Using MACE-MPA-0 in MACE, we search for the share of Sn replaced by Ge at which the density of HfSn3O8 (P2/m) equals 7.108 g/cm³ within 0.020 g/cm³. Only the settings 0, 33.3, 66.7 and 100 % are available for runs.

We start at 0 % and obtain 7.280 g/cm³. Since the first run, at an extreme setting, came out too high, settings on only one side are left. Next: 33.3 %, giving 7.170 g/cm³.

A straight line through the last two results meets the target at about 52 %, so we run at the nearest available setting, 66.7 %, and get 7.072 g/cm³. The search ends without a match. Between the neighbouring settings 33.3 % and 66.7 % the result crosses 7.108 g/cm³, but neither falls within tolerance. 66.7 % comes closest, with 7.072 g/cm³, and a straight line between the two gives about 54 %.